To find a crystal among 11 crystals of space group Imm2 that contain oxygen with a density of 7.538 g/cm³, within 0.200 g/cm³, the candidates were calculated one by one with PBEsol, using VASP 6.6.1.

For all candidates, the mean atomic mass had already been established. It is listed below.

<table>
<tr><th>candidate</th><th>mean atomic mass (u)</th></tr>
<tr><td>SiGeSnCO8</td><td>29.95</td></tr>
<tr><td>CrReW2O12</td><td>49.87</td></tr>
<tr><td>ZrHf2SiO8</td><td>50.36</td></tr>
<tr><td>LuTaO4</td><td>69.99</td></tr>
<tr><td>ScAl2GaO6</td><td>26.46</td></tr>
<tr><td>TiNbIr2O8</td><td>54.43</td></tr>
<tr><td>Mg2Co3O5</td><td>30.54</td></tr>
<tr><td>Hf2WSiO8</td><td>58.07</td></tr>
<tr><td>HfTaSiO6</td><td>53.72</td></tr>
<tr><td>BaSc2TiO6</td><td>37.11</td></tr>
<tr><td>Cs3KAg4O4</td><td>77.78</td></tr>
</table>

The choice was guided by earlier results for crystals of space group Imm2 that contain oxygen, in which a higher mean atomic mass mostly went with a higher density.

1. First, Hf2WSiO8 was calculated, with a result of 8.923 g/cm³.
2. Since the result was too high, the next candidate was chosen with a lower mean atomic mass. This was CrReW2O12 (49.87 u), which gave 6.162 g/cm³.
3. Based on a linear estimate from the last two results, the target corresponded to a mean atomic mass of about 53.96 u. Next came HfTaSiO6, the nearest remaining candidate (53.72 u), which gave 9.277 g/cm³.
4. A straight line through the last two results placed the target at a mean atomic mass of about 51.57 u. Of the remaining candidates, ZrHf2SiO8 came nearest, with 50.36 u, and gave 7.424 g/cm³.

It was thus the crystal the search had aimed at, and no further candidates were examined.